# Locating the biaxial strain in the (001) plane that yields a desired volume per atom for ScGaP2O8 (P-4)

For ScGaP2O8 (P-4), we vary the biaxial strain in the (001) plane until the volume per atom matches 17.44 Å³ to within 0.05 Å³, calculated with PBEsol in the unnamed plane-wave code. Runs can be carried out only at -2, -1, 0, +1 and +2 %, with no intermediate settings.

The search begins at 0 %, with a result of 17.20 Å³.
+2 % is chosen next because the value is too low and stretching a crystal usually gives it more volume. This run gives 17.68 Å³.
A straight line through the last two runs reaches the target at about +1.0 %. The nearest available setting, +1 %, gives 17.44 Å³.
This lies within the tolerance, and the search ends after three runs.